This page records a search for the biaxial strain in the (111) plane that brings the Fermi velocity of Cs (bcc) to 5.689 ×10⁵ m/s (tolerance 0.010 ×10⁵ m/s), using r2SCAN in Quantum ESPRESSO. I used structures that had already been relaxed with PBEsol. I have -3, -1.5, 0, +1.5 and +3 % to choose from when setting up runs, and nothing in between.

At 0 % the result is 5.826 ×10⁵ m/s. The result is too high. I made a second run at +1.5 % to find the direction, and it gives 5.886 ×10⁵ m/s.

By a straight line through the two latest results the target lies at about -3.4 %. At -3 %, the closest available, I get 5.689 ×10⁵ m/s. This lies within the tolerance, which ends the search after three runs.